Finding the share of Te replaced by Se that gives Cd5HgTe3S3 (Pm) a target lattice parameter c

We determine the share of Te replaced by Se at which Cd5HgTe3S3 (Pm) has a lattice parameter c of 10.65 Å. The tolerance is 0.01 Å. Calculations use revPBE+D3(BJ) as implemented in SIESTA. Calculations are available only at 0, 33.3, 66.7 and 100 %.

We start at 33.3 %. This gives 10.55 Å. The first value is too low. To learn which way to move, we run at 100 %. This gives 10.37 Å. The change moved away from the target. The next run is on the opposite side, at 0 %. This yields 10.66 Å. This agrees with the target within the tolerance, and the search ends. An interpolation between the runs places exactly 10.65 Å near 3.0 %.